Calculations with HSE06@PBE in GPAW are used to find, among 12 films that contain bromine, one whose electron affinity equals 3.989 eV within 0.100 eV. One candidate is calculated at a time. The geometries used here were obtained from an earlier relaxation with PBE.

Values of band gap from earlier calculations are available for all candidates and are shown here.

```
candidate        crystal structure                     film  band gap (eV)
Ca2BrF3(111)                     –  13 Å, Br at the surface          5.410
Cs2PtBr6(110)                    –   8 Å, Br at the surface          2.749
WSBr(001)                    F-43m                   10.1 Å          1.488
CsAlBr4(001)                  Pnma                   10.3 Å          5.508
CsAuBr3(100)                I4/mmm                   15.9 Å          1.709
Li3AgBrCl3(100)               I4mm                   10.3 Å          4.180
CsTlBrCl(110)                 P4mm                   13.7 Å          4.093
LaSeBr(010)                   Pnma                    9.0 Å          3.380
SrBr2(100)                    Pnma                   17.3 Å          5.528
Mg2PBr(11-20)                  R3m                   16.9 Å          1.591
Cs2PtBr4F2(110)                  –    8 Å, F at the surface          2.935
Cs2BrCl(10-10)                R-3m                    4.4 Å          4.430
```

Among films that contain bromine, a larger band gap has mostly gone with a smaller electron affinity in earlier results, and the search uses this as a guide. CsAlBr4(001) is taken first. Its electron affinity comes out as 2.338 eV. Since the result is below target, LaSeBr(010) is chosen for its smaller band gap of 3.380 eV. It gives 3.490 eV. The straight line through the two most recent results reaches the target at a band gap of about 2.458 eV. Cs2PtBr6(110), whose band gap of 2.749 eV is nearest, yields 4.481 eV. On a straight line through the last two points, the target corresponds to a band gap of approximately 3.062 eV. The nearest remaining crystal, Cs2PtBr4F2(110) (2.935 eV), gives 3.899 eV. With this result the target of 3.989 eV is met within the tolerance, and this crystal is therefore the answer.